Sought is the crystal among 13 crystals of space group Cm that contain sulfur with a formation energy of -0.491 eV/atom, within 0.020 eV/atom. The formation energy is calculated one candidate at a time with MACE-MPA-0+D3(BJ) in MACE. Values of mean nearest-neighbour distance already calculated for the candidates are collected in the following table.

| candidate | mean nearest-neighbour distance (Å) |
|---|---|
| In6Se5S | 2.628 |
| Al6Se5S | 2.408 |
| Li4Sn2S5O | 2.240 |
| Ga8Se7S | 2.433 |
| W2MoS6 | 2.406 |
| W3MoSe2S6 | 2.426 |
| Ga6Se5S | 2.425 |
| In3Sb3SeS8 | 2.621 |
| Hf2SeS3 | 2.551 |
| AlGaIn2S6 | 2.386 |
| Ga4Se3S | 2.415 |
| Sn4Se3S5 | 2.611 |
| HfSnSe2S2 | 2.598 |

The choice is guided by a trend seen in earlier results for crystals of space group Cm that contain sulfur: the mean nearest-neighbour distance and the formation energy mostly rise together. A formation energy of -0.623 eV/atom is obtained for Ga6Se5S, the first candidate. This is too low, so a crystal with a larger mean nearest-neighbour distance is taken next: Ga8Se7S, with 2.433 Å. It gives -0.616 eV/atom. Since the value is too low, Hf2SeS3 is calculated next for its larger mean nearest-neighbour distance of 2.551 Å. The result is -1.624 eV/atom. Hf2SeS3 does not follow the rule of thumb, as its result moved away from the target. The mean nearest-neighbour distance thus does not account for everything, and the search is continued. Since the value is too low, In3Sb3SeS8 is calculated next for its larger mean nearest-neighbour distance of 2.621 Å. The result is -0.511 eV/atom. The crystal sought is thus identified after four runs.